We search for the pressure at which the density of MgReBiSb (I4/mmm) equals 10.26 g/cm³ within 0.02 g/cm³, using PBEsol in VASP 6.6.1. Runs can only be done at 0, 1, 2 and 3 GPa. Nothing in between is available.

We start at 3 GPa and obtain 10.52 g/cm³. We know that pressure raises the density. With the value so far too high, the next setting to try is 2 GPa. It gives 10.39 g/cm³. From a linear estimate through the last two points, the target lies near 1.0 GPa. The closest available setting, 1 GPa, yields 10.26 g/cm³. The search ends at 1 GPa, where the value of 10.26 g/cm³ meets the target of 10.26 g/cm³.